The target is a formation energy of -1.7778 eV/atom, within 0.0700 eV/atom, among 9 crystals of space group Cmmm. The formation energy is obtained for one candidate at a time from PBE calculations in CP2K 2026.2. The table below gives, for each candidate, the mean nearest-neighbour distance from earlier calculations.

| candidate | mean nearest-neighbour distance (Å) |
|---|---|
| YNiRh4 | 2.615 |
| NbIrW2O8 | 1.986 |
| Hf3TiN4 | 2.231 |
| W5Mo | 2.749 |
| HfGe2SnO8 | 1.965 |
| TiSi | 2.641 |
| LuGa2Pd | 2.646 |
| TiIr3O8 | 1.975 |
| Ag3Au | 2.905 |

Among crystals of space group Cmmm, a larger mean nearest-neighbour distance has mostly gone with a higher formation energy in earlier results, and the search makes use of this.

The first crystal calculated is Ag3Au, with the result -0.0408 eV/atom. Since the value is too high, a candidate with a smaller mean nearest-neighbour distance follows, namely NbIrW2O8 with 1.986 Å. The calculation gives -1.8169 eV/atom. The result matches the target of -1.7778 eV/atom, so this is the crystal that was looked for.